Problem: find the biaxial strain in the (110) plane for which the density of InAgSe2 (P-4m2) equals 5.851 g/cm³ within a tolerance of 0.005 g/cm³. Calculations use PBEsol in GPAW. Consider only -1.5, 0, +1.5 and +3 %, since runs at any other setting are not possible here.

At 0 %, the calculation yields 5.806 g/cm³.

With the value too low, the next setting is chosen on the side indicated by the fact that stretching a crystal usually lowers its density. This is -1.5 %, and the result is 5.850 g/cm³. The value is accepted. In total, two runs were made.